## Screening crystals that contain aluminium by mean nearest-neighbour distance

Target: a mean nearest-neighbour distance of 2.50 Å, within 0.01 Å. Candidates: 9 crystals that contain aluminium. I calculate them one by one with PBE+D3(BJ), in SIESTA 5.4.2. I already have the mean atomic mass for each candidate. It is listed here:

\begin{tabular}{lr}
\hline
candidate & mean atomic mass (u) \\
\hline
AlGa3In2Sb6 (P3m1) & 99.70 \\
Al4As3P (Pm) & 45.46 \\
Al8SbP7 (Cm) & 34.65 \\
Al2CuAgSe4 (I-4) & 67.66 \\
AlInCu2S4 (I-4) & 49.64 \\
Al2AsP (R3m) & 39.96 \\
Al2GaSe2S (Cm) & 52.28 \\
AlGaIn2Sb4 (Pmm2) & 101.67 \\
Al6AsP5 (P-4m2) & 32.64 \\
\hline
\end{tabular}

I rely on a trend seen in earlier results for crystals that contain aluminium: a higher mean atomic mass usually means a larger mean nearest-neighbour distance. Al2GaSe2S comes first. It gives 2.41 Å. That is below the target. Next is Al2CuAgSe4, with a higher mean atomic mass of 67.66 u. Result: 2.44 Å. A straight line through the last two results puts the target at a mean atomic mass of about 98.42 u. Of those left, AlGa3In2Sb6 comes nearest, at 99.70 u. It gives 2.70 Å. I made three runs in total and found nothing. Judging by those results and the search rule, the wanted mean atomic mass lies between 67.66 u and 99.70 u. I have no untried candidate there. The closest I got was 2.44 Å, for Al2CuAgSe4.